One candidate at a time, the effective hole mass is calculated with revPBE+D3(BJ) in GPAW until one of 8 crystals that contain aluminium gives 0.441 mₑ within 0.020 mₑ.

Minimum direct gap of each candidate, from earlier calculations:

| candidate | structure | minimum direct gap (eV) |
|---|---|---|
| Al3InN4 | P3m1 | 1.392 |
| Al2GaAs3 | P3m1 | 1.326 |
| AlH3 | R-3c | 3.066 |
| Al4Se3S | P3m1 | 2.294 |
| Al2GaSb3 | P3m1 | 0.744 |
| Al2SeS | P-6m2 | 2.338 |
| Al2GaP3 | P3m1 | 2.314 |
| Al4SeS3 | P3m1 | 2.350 |

Earlier results for crystals that contain aluminium show that a larger minimum direct gap mostly goes with a larger effective hole mass. This guides the choice of the next candidate.

For Al4SeS3, calculated first, the result is 0.515 mₑ.

A smaller minimum direct gap should lower the result. Candidate Al4Se3S (2.294 eV) gives 0.428 mₑ.

That matches the target within tolerance. The search ends with this crystal.